**Screening of crystals that contain nitrogen by density**

Which of 12 crystals that contain nitrogen has a density of 3.145 g/cm³, within 0.200 g/cm³? The density is calculated with PBEsol+D3(BJ) in VASP, one candidate at a time.

The following table lists the mean atomic mass of each candidate, which is already available.

```
candidate    structure  mean atomic mass (u)
ZnSiN2           P-6m2                 30.37
Mg2SbN3         Cmc2_1                 35.40
ZnGeN2           P-6m2                 41.51
Al3B3SbP2N3       P31m                 28.26
AlB2N3           P-6m2                 15.10
Al5InN6           P31m                 27.81
LaInN2          P4/mmm                 70.44
Ga3P2N            P3m1                 47.52
GaInSbN           Pmm2                 80.08
Si3N4           P6_3/m                 20.04
LuInN2          P4/mmm                 79.45
Sr3BiN           Pm-3m                 97.17
```

Among crystals that contain nitrogen, a higher mean atomic mass has mostly gone with a higher density in earlier results, and the search uses this as a guide.

The first candidate is Ga3P2N, with a density of 4.733 g/cm³.

This is too high, so a crystal with a lower mean atomic mass is next: Al5InN6, with a mean atomic mass of 27.81 u. It gives 4.206 g/cm³.

Being above the target, this calls for a lower mean atomic mass. AlB2N3, at 15.10 u, gives 2.495 g/cm³.

A linear estimate from the last two results places the target near a mean atomic mass of 19.93 u. The closest remaining candidate is Si3N4, at 20.04 u, with 3.218 g/cm³.

This crystal satisfies the tolerance and is the one looked for, and the search concludes after four runs.